Tuning the band gap of LaScFeBiO6 (R3) by biaxial strain in the (0001) plane

Goal: find the biaxial strain in the (0001) plane that brings the band gap of LaScFeBiO6 (R3) to 0.852 eV within 0.004 eV, using PBEsol calculations in VASP 6.6.1. Runs are available only at 0, +0.8, +1.6 and +2.4 %.

At +1.6 % the result is 0.833 eV.

This is below the target, but one run alone does not show the trend. The second run, at 0 %, gives 0.769 eV.

A linear estimate from the last two points puts the target near +2.08 %. I ran the closest setting, +2.4 %, and got 0.853 eV.

That meets the target within tolerance. I ended the search after three runs.